**Screening crystals that contain antimony by minimum direct gap**

Which of 13 crystals that contain antimony has a minimum direct gap of 0.89 eV, within 0.04 eV? We calculate the minimum direct gap with LDA in SIESTA 5.4.2, one candidate at a time. The crystal structures were relaxed beforehand with PBE, a different method from the one used for these calculations.

We already have the mean atomic mass for all candidates, as listed below.

```
candidate           mean atomic mass (u)
Al3Ga2Sb4As (Imm2)                 78.24
Al3SbAs2 (Imm2)                    58.76
Al6SbAs4P (Cm)                     51.19
Li4CuAgSb2 (R3m)                   55.34
Al4GaSb5 (R3m)                     78.65
CoSbS (P2_13)                      70.92
Al3SbAs2 (P3m1)                    58.76
Al2SbP (Cm)                        51.67
K3Nb2SbO9 (P4/mmm)                 37.92
TaSbO5 (I4mm)                      54.67
Al6Sb2As3P (P3m1)                  55.10
AlGa2SbAs2 (Cm)                    73.01
Al5GaSb2As4 (P1)                   62.32
```

The choice of candidate is guided by earlier results for crystals that contain antimony, in which a higher mean atomic mass mostly came with a smaller minimum direct gap.

The first candidate is Al6Sb2As3P, with a minimum direct gap of 0.32 eV.

That is too low. Moving to a lower mean atomic mass, we take Al6SbAs4P, whose mean atomic mass is 51.19 u. Its result is 1.36 eV.

From a linear estimate, a mean atomic mass of about 52.96 u should hit the target. Of the remaining crystals, Al2SbP is closest at 51.67 u, and its result is 0.87 eV.

That is close enough to 0.89 eV, and the search among the crystals is complete.